Among 8 point defects in crystals that contain nickel we look for a crystal whose substitution energy is 0.4 eV to within 0.1 eV. Each candidate is calculated separately with PET-OMAD-S, using UPET.

Earlier calculations have already determined the change in volume per atom of each candidate. These values are listed here.

```
candidate,crystal structure,defect,change in volume (%)
NiSi2,Immm,"In-doped, +2% biaxial strain in the (110) plane, cell of 24 atoms",1.83
CdNi3C,Pm-3m,"Al-doped, cell of 40 atoms",-0.78
Co2Ni2Si7Ge,Fmm2,"As-doped, cell of 24 atoms",1.56
CaNi2As2,I4/mmm,"Si-doped, cell of 25 atoms",-0.88
Zn2Ni2SbAs,P4mm,"P-doped, cell of 24 atoms",0.46
NiPdSi,P-62m,"Sb-doped, cell of 27 atoms",3.33
NiSb,NiAs type,"Sn-doped, cell of 32 atoms",-0.11
ZrNi2,cubic Laves,"Na-doped, cell of 24 atoms",-0.55
```

Earlier results for point defects in crystals that contain nickel show that those with a larger change in volume per atom mostly have a higher substitution energy. This guides the choice of candidates. The first candidate is Sn-doped NiSb. Its substitution energy comes out as -0.1 eV. This is too low, so a crystal with a larger change in volume per atom is taken next: P-doped Zn2Ni2SbAs, with 0.46 %. It gives 0.0 eV. Since the value falls short of the target, we turn to a crystal with a larger change in volume per atom, As-doped Co2Ni2Si7Ge (1.56 %). Its result is 1.0 eV. The search ends here without a result. According to the results so far and the rule that guided the search, the change in volume per atom of the wanted crystal should lie in the interval from 0.46 % to 1.56 %. No untried candidate has a change in volume per atom in that interval. The closest value, 0.0 eV, belongs to P-doped Zn2Ni2SbAs.